# Matching a required film height of Ga2SeS (single layer) through the biaxial strain in its plane

Using PBE in VASP 6.6.1, we searched for the biaxial strain in its plane at which the film height of Ga2SeS (single layer) came to 4.82 Å, within 0.01 Å. Because runs were possible at 0, +1, +2 and +3 % only, the search was restricted to this set of settings.

At 0 %, the first calculation gave 4.92 Å.

The value from the first run was too high, and that run had been made at one end of the range of settings. This left only settings on one side, and of these +1 % was run next, giving 4.88 Å.

The last step had not gone far enough, although the direction was correct. The next run, at +3 %, gave 4.82 Å.

As this was close enough to 4.82 Å, the search was finished.

Every calculation mentioned so far is shown in the table below, listed in the order in which it was run.

```
strain (%)  height (Å)
0                 4.92
1                 4.88
3                 4.82
```